## Finding the biaxial strain in the (11-20) plane that gives MgCd2SeS2 (P3m1) a desired mean nearest-neighbour distance

Here the question is at which biaxial strain in the (11-20) plane the mean nearest-neighbour distance of MgCd2SeS2 (P3m1) comes to 2.4817 Å (within 0.0010 Å). Calculations with PBEsol in VASP provide the answer. Runs are available at -2.4, -1.6, -0.8 and 0 % and at no other settings.

A first run at 0 % returns 2.5053 Å. The value so far is too high. Since stretching a crystal usually moves its atoms apart, the next run moved to -0.8 %, which gave 2.4969 Å.

A straight line through the last two runs reaches the target at about -2.25 %. The nearest available setting is -2.4 %, which gives 2.4823 Å. The result falls within the tolerance, so this setting is the one we keep.